At which share of Ge replaced by Si does the formation energy of Li2La2Ge3 (Cmcm) reach -0.7960 eV/atom, within 0.0050 eV/atom? Calculations with PET-MAD-S 1.6 in UPET answer the question. Calculations are available only at 0, 16.7, 66.7, 83.3 and 100 %.

A first run at 100 % yields -0.6880 eV/atom. At the first setting, which lies at the edge of the range, the value was too high. The search continues on the only side left, with 66.7 %, and the result is -0.7104 eV/atom.

The last step went the right way but not far enough, so the next run is at 0 %, further on. It gives -0.8091 eV/atom. On a straight line through the last two runs, the target falls at roughly 9 %. The next run is therefore at 16.7 %, which gives -0.7954 eV/atom. This meets the target of -0.7960 eV/atom within the tolerance, which ends the search.